At which pressure does YScGa2N4 (Cm) reach a minimum direct gap of 1.40 eV, within 0.01 eV? I worked this out with PBE calculations in CP2K. Only 0, 3, 6 and 9 GPa are available as settings for these runs.

First I tried 0 GPa and got 1.31 eV.

Because the starting run was at the edge of the settings and fell short, the candidates narrowed to one side. Running 3 GPa gave 1.36 eV.

Drawing a straight line through the last two results puts the target near 5.4 GPa, so I went to the closest setting, 6 GPa, and got 1.40 eV.

Since that falls inside the tolerance, no further runs were needed. In total it took three runs.